The aim is to find the biaxial strain in the (001) plane at which the strain normal to the plane of Ba2TiSnO6 (P4/mmm) reaches 0.925 %, within 0.100 %. Calculations with r2SCAN in the unnamed plane-wave code answer this. Each calculation must use one of the settings -1.6, -0.8, +0.8 and +1.6 %. Settings outside this list are not available.

The search begins at +1.6 %, which gives −1.053 %. The value obtained so far was too low. It is known that a crystal that is stretched in a plane usually gets thinner across it. The next run therefore used −0.8 %, on the side this points to. It gave 0.569 %.

A linear estimate puts the target at roughly −1.33 %. The nearest setting, −1.6 %, gives 1.169 %. No available setting gives a result within the tolerance. The target of 0.925 % is bracketed by the neighbouring settings −1.6 % and −0.8 %. Of these, −1.6 % comes closest, with 1.169 %. A straight line through the two results meets the target at roughly −1.27 %.